This entry seeks, among 12 crystals of space group C2/m, one with a Fermi velocity of 7.8 ×10⁵ m/s, within 0.2 ×10⁵ m/s. The Fermi velocity is calculated for one candidate at a time with r2SCAN in VASP. The crystal structures had been relaxed with PBE before these calculations. Known values of mean atomic mass for all candidates are listed below.

```
candidate  mean atomic mass (u)
V2H                       34.30
Ta2H                     120.97
InAuS2                    93.98
MnFe3                     55.62
AlAg                      67.43
FeNi3                     57.98
InAg                     111.34
GaAuS2                    82.70
AuSbS2                    95.71
FeCo3                     58.16
Co2IrRu                  102.79
S                         32.06
```

For crystals of space group C2/m, earlier results show that the Fermi velocity is mostly higher where the mean atomic mass is higher. This rule guides which candidate comes next.

A first calculation, for FeCo3, yields 3.9 ×10⁵ m/s. Since the result falls short of the target, AuSbS2 follows, its mean atomic mass being higher at 95.71 u. The result is 7.9 ×10⁵ m/s. Here the crystal that was looked for is found, and no further candidates are needed.